### Setting the biaxial strain in the (0001) plane to reach a chosen density in GaIn3Sb2P2 (R3m)

The task is to set the biaxial strain in the (0001) plane so that the density of GaIn3Sb2P2 (R3m) is 5.23 g/cm³, give or take 0.02 g/cm³. We use PBEsol calculations in VASP 6.6.1. Only the following settings are possible for the runs: 0, +1.2, +2.4 and +3.6 %.

We start at +3.6 %. The result is 5.01 g/cm³.
It is known that stretching a crystal usually lowers its density. The current value is too low, so the next setting was +1.2 %. This run gave 5.18 g/cm³.
The last two runs give a linear estimate of about +0.5 %. The nearest available setting is 0 %. It gives 5.27 g/cm³.
The settings 0 % and +1.2 % are neighbours. The target of 5.23 g/cm³ lies between their results. Neither result is within the tolerance. The closest one is 0 %, with 5.27 g/cm³. A straight line between the two results reaches the target at about +0.5 %.